Among 11 crystals of space group C2, one was sought whose minimum direct gap came to 3.497 eV, to within 0.100 eV. The candidates were calculated one by one with PBE, using CP2K.

For every candidate, the mean atomic mass had been known beforehand. The values are given below.

| candidate | mean atomic mass (u) |
|---|---|
| Li6HS2Cl | 14.2 |
| Ge2CO6 | 28.1 |
| Al2Ag2TeSe3 | 79.3 |
| MgGa2Se2S2 | 55.1 |
| Al2Au2TeSe3 | 101.6 |
| Y2TaNbO8 | 48.3 |
| Lu2TaNbO8 | 62.6 |
| Si3TeO8 | 28.3 |
| Nb2ZnCdS7 | 53.5 |
| Al2Cu2TeSe3 | 68.2 |
| NaLiTaNbO6 | 40.0 |

Earlier results for crystals of space group C2 had shown that those with a higher mean atomic mass mostly had a smaller minimum direct gap, and this guided the choice. The first candidate was MgGa2Se2S2, whose minimum direct gap came out at 2.009 eV. The value lay below the target. The next candidate therefore had a lower mean atomic mass: Ge2CO6, with 28.1 u, which gave 3.468 eV. This crystal was therefore the one sought, and the search ended after two runs.